Problem: at which strain along [100] under uniaxial stress does the mean nearest-neighbour distance of SrLa2Cu2O6 (I4/mmm) reach 2.111 Å, to within 0.001 Å? We answer this with PBEsol calculations in VASP. Keep in mind that calculations are available only at -3, -2, -1 and 0 %, so the answer has to be one of these settings.

Starting at 0 %, we find 2.116 Å.

So far the result is too high. Recall that stretching a crystal usually moves its atoms apart. Following that, we try -2 % next and obtain 2.107 Å.

Drawing a straight line through the last two results, we expect the target at about -1.1 %. The nearest setting we can use is -1 %, and it gives 2.112 Å.

At -1 % we obtain 2.112 Å, which is close enough to 2.111 Å. The search took three runs.